### Identifying a crystal of specified density among crystals of two elements

This search examines 10 crystals of two elements for a density of 2.900 g/cm³, with a tolerance of 0.300 g/cm³. Each candidate is calculated individually with r2SCAN+SOC, using VASP 6.6.1. Known values of the mean atomic mass are listed for each candidate in the table below.

```
candidate     structure  mean atomic mass (u)
RuGe          CsCl type                 86.85
Au3Pt        Cu3Au type                196.50
SnS           rock salt                 75.38
GeS           rock salt                 52.34
Mg2Sn      antifluorite                 55.77
LiF           rock salt                 12.97
PbS           rock salt                119.63
ScN           rock salt                 29.48
Li3Au             Fm-3m                 54.45
ScIn3        Cu3Au type                 97.35
```

For crystals of two elements, earlier results indicate that the density is mostly higher where the mean atomic mass is higher. This trend is used to choose the next candidate.

1. The first calculation, for Mg2Sn, gives 3.585 g/cm³.
2. As the result exceeds the target, the next candidate should have a lower mean atomic mass. GeS, at 52.34 u, is chosen and yields 4.434 g/cm³.
3. With GeS, the result moves in the opposite direction to that suggested by the rule of thumb. The mean atomic mass is clearly not all that counts, and the search continues with the remaining candidates. Since the result is too high, the search moves to a lower mean atomic mass. The candidate ScN, whose mean atomic mass is 29.48 u, gives 4.276 g/cm³.
4. This is too high, so a crystal with a lower mean atomic mass is taken next. The choice is LiF, with a mean atomic mass of 12.97 u, and it gives 2.716 g/cm³.

Accordingly, this is the crystal sought, and the search is concluded.